Finding the number of layers at which MoS2 (R3m) reaches a set band gap

At which number of layers does the band gap of MoS2 (R3m) come to 1.8 eV? The tolerance is 0.1 eV. Runs are done with rev-vdW-DF2 in VASP. The crystal structures were relaxed beforehand with PBE+D3(BJ). The choice is limited to 1, 2, 3 and 5 layers. Runs at other settings are not possible.

First setting 2 layers. The value comes out as 1.2 eV.

The value lies below the target. A second run at 1 layer should show the direction. It gives 1.8 eV.

This is within the tolerance. The search ends here.